At what pressure does the lattice parameter b of TaVO5 (Cmcm) reach 8.7016 Å, to within 0.0200 Å? We answer this with calculations using PBEsol in VASP. Calculations can only be run at the following settings: 0, 2, 4 and 6 GPa.

A first run at 0 GPa yields 8.9762 Å.

Our value is too high. It is known that pressure usually shortens the lattice parameters, so the search continues with 2 GPa. This gives 8.8349 Å.

A straight line through the last two runs reaches the target at about 3.9 GPa. The nearest available setting is 4 GPa, which gives 8.7130 Å.

That is within the tolerance, so the search finishes after three runs.